To find the shear strain between [110] and [001] for which the minimum direct gap of ZnO (rock salt) equals 1.696 eV within 0.009 eV, we run a series of PBEsol calculations in FLEUR. We used crystal structures relaxed earlier with PBE. The choice is restricted to the settings 0, +1.5, +3 and +4.5 %, since runs are possible at these values only.

The first run, at 0 %, gives 1.883 eV.

With the first run already at an end of the range and its value too high, there was just one direction left to go. Moving that way to +3 % gave 1.764 eV.

A straight line through the last two runs reaches the target at about +4.7 %. The nearest available setting is +4.5 %, which gives 1.698 eV.

With the result inside the tolerance around the target of 1.696 eV, the search is complete.